### Determination of the biaxial strain in the (10-10) plane required for a target minimum direct gap in Pb2SeS (R-3m)

The aim was to identify the biaxial strain in the (10-10) plane at which Pb2SeS (R-3m) has a minimum direct gap of 0.36 eV, within 0.01 eV. To this end, PW91 calculations were carried out with GPAW. The crystal structures had been relaxed beforehand with PBE. No runs are possible at settings other than -1.2, 0, +1.2 and +2.4 %.

A value of 0.42 eV resulted from the initial run at 0 %. A second run at +1.2 % was made to determine the direction, since the first value was too high. It yielded 0.44 eV. The last step went in the wrong direction, so −1.2 %, on the other side, was tried next. It gave 0.36 eV. This is within the tolerance, and the search was therefore ended.